### How the strain along [001] under uniaxial stress controls the uniaxial stress of InAuSn (Amm2)

The question here is at which strain along [001] under uniaxial stress the uniaxial stress of InAuSn (Amm2) reaches 1.096 GPa, within 0.100 GPa, and we answer it with PBEsol calculations in GPAW 26.7.0. What we have to work with is a fixed set of settings, namely -2, -1, +1 and +2 %.

We start at -2 %, which gives -0.918 GPa. The value so far is too low, and since more stretching needs more tensile stress, the next setting to try is -1 %, which gives -0.519 GPa. The linear estimate from the last two runs is about +3.0 %. We take +2 %, as close as we can get, which gives 1.121 GPa. That is within the tolerance of the target, so the search stops here.